The target is a band gap of 2.0 eV, within 0.1 eV, and the candidates are 11 crystals that contain gallium. Calculations with SCAN in VASP 6.6.1 are run for one candidate after another. The calculations start from structures that were relaxed earlier with PBE.

For all candidates, the mean atomic mass is available before the search begins. The values are as follows.

| candidate | structure | mean atomic mass (u) |
|---|---|---|
| Ga2PN | P3m1 | 46.1 |
| ScGaN2 | Pmc2_1 | 35.7 |
| Sc2GaIn3N6 | P4mm | 49.0 |
| Ga2SbAs3 | Imm2 | 81.0 |
| GaIn5SbAs4P | Pm | 91.4 |
| V4Ga2PN | P-3m1 | 48.5 |
| Al2GaBAs4 | Cm | 54.3 |
| Sc2GaInN4 | Pmm2 | 41.3 |
| AlGaIn2O6 | Cm | 42.2 |
| GaIn3Sb3N | Pmm2 | 99.2 |
| TaGaO4 | Cmc2_1 | 52.4 |

Previous results for crystals that contain gallium point to a common trend, in which candidates with a higher mean atomic mass mostly have a smaller band gap. This trend is used to pick the next candidate.

The first calculation is for Al2GaBAs4. Its band gap comes out as 0.3 eV. Because the value is too low, the search turns to Sc2GaInN4, which has a lower mean atomic mass (41.3 u). The calculation gives 2.0 eV. This value matches 2.0 eV within the tolerance, so this crystal is the one that was looked for.